## Mean nearest-neighbour distance among crystals of space group P-4m2 that contain tellurium

This search looks for a crystal among 11 crystals of space group P-4m2 that contain tellurium whose mean nearest-neighbour distance comes to 2.629 Å, to within 0.010 Å. Each is calculated in turn with PET-OMAD-S in UPET. Candidates with their known mean atomic mass:

```
candidate  mean atomic mass (u)
ZnPbTe2                     132
Hg4Te3Se                    158
InCuTe2                     108
ZnCdTe2                     108
Zn4Te3Se                     90
Zn2TeS                       73
Cd4Te3Se                    114
HgZnTe2                     130
Zn2TeSe                      84
Be2TeSe                      56
CsKMgTe2                     90
```

Earlier results for crystals of space group P-4m2 that contain tellurium show that a higher mean atomic mass mostly comes with a larger mean nearest-neighbour distance. This guides the choice of candidate.

Starting with ZnPbTe2, the mean nearest-neighbour distance comes out as 2.775 Å. The result is above target, so Cd4Te3Se, with a lower mean atomic mass of 114 u, is next. It gives 2.752 Å. Result too high. Next candidate Zn4Te3Se, mean atomic mass 90 u, lower than before. Result 2.569 Å. Result too low. Next candidate InCuTe2, mean atomic mass 108 u, higher than before. Result 2.627 Å. That matches the target of 2.629 Å, so this crystal is the answer. Search closed after four runs.